There are 12 crystals that contain magnesium to choose from. The aim is a density of 5.00 g/cm³, within 0.10 g/cm³. Candidates are calculated one after the other with PBE in VASP.

The mean atomic mass of all candidates is already available. It is listed below.

| candidate | structure | mean atomic mass (u) |
|---|---|---|
| MgTlF4 | P6/mmm | 51 |
| Mg3ZnTe4 | P1 | 81 |
| MgSnN | P2_1/m | 52 |
| MgO | I4mm | 20 |
| MgC2 | fluorite | 16 |
| MgRe | P4/mmm | 105 |
| MgZn2S3 | P3m1 | 42 |
| MgCdSe | P-6m2 | 72 |
| Mg3As2 | Pm-3m | 45 |
| Mg7Te | Im-3m | 37 |
| Mg5Se2 | C2/m | 40 |
| NaMg2Si2 | P6/mmm | 26 |

Earlier results for crystals that contain magnesium help here. In them, mean atomic mass and density mostly increase together. The choice of candidate follows from this.

1. We start with MgO. The calculation gives 3.48 g/cm³.
2. This result is too low. A crystal with a higher mean atomic mass is tried next. That is Mg7Te, with a mean atomic mass of 37 u. It gives 2.57 g/cm³.
3. The result for Mg7Te is further from the target than before. This runs against the rule of thumb. Other factors besides the mean atomic mass play a part. The search continues. Since the result is too low, the next candidate has a higher mean atomic mass. It is MgCdSe, whose mean atomic mass is 72 u. The calculation gives 5.05 g/cm³.

The search is complete. MgCdSe reaches 5.05 g/cm³, within the tolerance.